The in-plane stress of FeSe2 (Pnnm) as a function of the biaxial strain in the (100) plane

Which biaxial strain in the (100) plane brings the in-plane stress of FeSe2 (Pnnm) to -7.681 GPa, within 0.700 GPa, was established by successive WC calculations with Quantum ESPRESSO. Calculations are available only at -2.4, -1.2, +1.2 and +2.4 %, so the search is confined to these settings.

The value obtained at +1.2 %, the starting point, is 3.335 GPa. It is known that more stretching needs more tensile stress. As the result so far was too high, the search continued with -1.2 %, yielding -3.786 GPa.

From the last two runs, a linear estimate puts the target at roughly -2.5 %. The closest setting that can be used is -2.4 %, where the value is -7.831 GPa. This lies within the tolerance, and the search ended there.